We look for the biaxial strain in the (0001) plane that brings the density of Si5PbN8 (R-3m) to 5.52 g/cm³ (tolerance 0.02 g/cm³), using PBEsol in the unnamed code. Runs are possible only at 0, +1.5, +3 and +4.5 %.

A run at +1.5 % opens the search with 5.66 g/cm³. The current result is too high. It is known that stretching a crystal usually lowers its density. This points to +4.5 %, which gives 5.40 g/cm³. A straight line through the last two runs reaches the target near +3.1 %. The nearest available setting is +3 %, which gives 5.53 g/cm³. The result is close enough to the target of 5.52 g/cm³. The search stops here.